This search asks which share of Hg replaced by Cd gives MgHg2Te3 (I-4m2) a lattice parameter a of 4.6386 Å, to within 0.0009 Å. Each step is an r2SCAN calculation in VASP. We can compute the crystal only at 0, 25, 50, 75 and 100 %.

At 25 %, the calculation returns 4.6331 Å.

We are below the target but cannot yet tell which way to move, so the next run uses 50 % and returns 4.6272 Å.

A linear estimate places the target around 2 %. We take the nearest setting, 0 %, and obtain 4.6383 Å.

That meets the target of 4.6386 Å within the tolerance, so no further runs are needed.